**A target Young's modulus among crystals that contain tin**

We search 10 crystals that contain tin for a Young's modulus of 52.13 GPa, within 5.00 GPa, running PET-MAD-S 1.6 in UPET 0.3.1 for one candidate at a time.

We start from the volume per atom of each candidate, known from earlier calculations:

| candidate | structure | volume per atom (Å³) |
|---|---|---|
| SiSnPb | P3m1 | 31.563 |
| Sn8Te4Se3S | C2/m | 29.544 |
| SiGeSn2 | C222 | 22.598 |
| MgIn2SnAs4 | P1 | 28.132 |
| InCu3Ag2Sn2 | Pm | 17.891 |
| HgSnPb2Te4 | P4/mmm | 33.008 |
| SiGe3Sn | R3m | 24.601 |
| Si2Sn3C3 | Pm | 16.843 |
| HgSnBi2 | R3m | 38.543 |
| IrSnSe | P2_1/c | 20.346 |

For crystals that contain tin, earlier results show that the Young's modulus is mostly lower where the volume per atom is larger. We let this guide the search. First up is IrSnSe, which gives 167.70 GPa. The last value is too high. A larger volume per atom points to HgSnBi2, at 38.543 Å³, which gives 24.07 GPa. Drawing a straight line through the two latest results gives a volume per atom of about 34.988 Å³. We take HgSnPb2Te4, at 33.008 Å³ the closest of those left, and get 45.25 GPa. A linear estimate based on the last two results gives a volume per atom of about 31.210 Å³. The closest remaining candidate, SiSnPb with 31.563 Å³, gives 47.41 GPa. This is the crystal we were looking for, so the search ends here.